Search over thickness of a film with (111) faces for a given work function of Al3Cu (Cu3Au type)

Using VASP with PBEsol, a series of runs is made to locate the thickness of a film with (111) faces at which the work function of Al3Cu (Cu3Au type) matches 4.31 eV to within 0.01 eV. The crystal structures were relaxed beforehand with PBE, a different method from the one used for the values here. Calculations can be run only at the following settings: 4.5, 6.8, 9.1 and 11.4 Å.

Starting at 11.4 Å yields 4.04 eV.
The first run was made at one end of the range of settings, and its value came out too low. Only settings on one side of it therefore remain, so 9.1 Å was run next, giving 4.12 eV.
The step helped but fell short, and so 4.5 Å, beyond it, is tried next. It gives 4.31 eV.
With this the target of 4.31 eV is met to within tolerance, and no further runs are needed.